# Which of the crystals of space group Immm that contain oxygen comes closest to the wanted maximum zone-centre phonon frequency without LO shift

We want to find, among 12 crystals of space group Immm that contain oxygen, one whose maximum zone-centre phonon frequency without LO shift is 914.34 cm⁻¹ to within 6.00 cm⁻¹. Each candidate is calculated in turn with rigid-ion Morse in LAMMPS 22 Jul 2025. From previous calculations we already know the volume per atom of each candidate. These values are listed here.

| candidate | volume per atom (Å³) |
|---|---|
| Zr4TiO10 | 10.829 |
| Si3SnO8 | 9.250 |
| Zr3GeO8 | 11.968 |
| TiSn3O8 | 11.591 |
| TiSi2GeO8 | 9.117 |
| TiSi2SnO8 | 9.732 |
| Zr4GeO10 | 10.648 |
| Zr2TiO6 | 10.702 |
| ZrSi2SnO8 | 10.311 |
| Si2GeSnO8 | 9.480 |
| SiGeSn2O8 | 10.361 |
| SiGe2SnO8 | 9.809 |

The choice is guided by a pattern seen in earlier results for crystals of space group Immm that contain oxygen: a larger volume per atom mostly comes with a lower maximum zone-centre phonon frequency without LO shift.

The search begins with TiSi2GeO8, at 987.66 cm⁻¹. The target lies below this value. The next crystal should have a larger volume per atom, and ZrSi2SnO8, at 10.311 Å³, is chosen. Its result is 1010.22 cm⁻¹. Contrary to the rule of thumb, ZrSi2SnO8 takes us further from the target, which shows that the volume per atom alone does not decide the outcome. We carry on from here. Because the result is too high, we choose TiSn3O8 next, whose volume per atom of 11.591 Å³ is larger. Its value is 878.80 cm⁻¹. Below target. The next choice is Zr4TiO10, with a smaller volume per atom of 10.829 Å³. Its result is 899.03 cm⁻¹. A linear estimate based on the last two results points to a volume per atom of about 10.252 Å³. Among the candidates still open, SiGeSn2O8 (10.361 Å³) is nearest, giving 939.55 cm⁻¹. Fitting a straight line through the two most recent results gives a volume per atom of about 10.652 Å³, and the nearest remaining candidate, Zr4GeO10 at 10.648 Å³, yields 911.78 cm⁻¹. This crystal meets the tolerance, and the search closes after six runs.